We look for a maximum zone-centre phonon frequency without LO shift of 207.78 cm⁻¹, to within 20.00 cm⁻¹, among 11 elemental crystals, calculating the candidates one by one with r2SCAN+rVV10 in VASP.

Earlier calculations provide the mean nearest-neighbour distance of every candidate. We collect them in the following table.

```
candidate,structure,mean nearest-neighbour distance (Å)
S,P3_221,2.066
Be,hcp,2.213
As,R-3m,2.521
Te,P3_121,2.857
Si,diamond,2.352
Te,P3_221,2.857
Fe,hcp,2.377
Zr,hcp,3.177
Ge,diamond,2.454
C,R-3m,1.419
Sn,diamond,2.830
```

For elemental crystals, earlier results suggest that the maximum zone-centre phonon frequency without LO shift is mostly lower where the mean nearest-neighbour distance is larger. We let this guide the search. The first candidate is Ge, and its maximum zone-centre phonon frequency without LO shift comes out as 301.53 cm⁻¹. That is too high, so next comes a crystal with a larger mean nearest-neighbour distance: As, whose mean nearest-neighbour distance is 2.521 Å. It gives 261.04 cm⁻¹. Too high, so we move to a larger mean nearest-neighbour distance and try Sn (2.830 Å). Its result is 194.32 cm⁻¹. So this is the crystal in question, and no further candidates need to be checked.